**Density of AlInP2 (R3m) as a function of biaxial strain in the (0001) plane**

This part of the data set records a search for the biaxial strain in the (0001) plane that brings the density of AlInP2 (R3m) to 3.877 g/cm³, to within 0.010 g/cm³, using calculations with PET-MAD-S 1.6 in UPET. Runs can be carried out at -3.6, -2.4, -1.2 and 0 % and at no other settings.

At 0 %, the starting point, the calculation yields 3.673 g/cm³. The result up to here was too low. Given that stretching a crystal usually lowers its density, the appropriate next setting was -1.2 %, and it gave 3.737 g/cm³. A straight line through the last two runs reaches the target at about -3.8 %. The nearest available setting is -3.6 %, and the run there gives 3.873 g/cm³. With this the search was complete, since the result is within the tolerance.

Each run mentioned in this section appears in the table below, arranged in the order of execution.

| strain (%) | density (g/cm³) |
|---|---|
| 0 | 3.673 |
| -1.2 | 3.737 |
| -3.6 | 3.873 |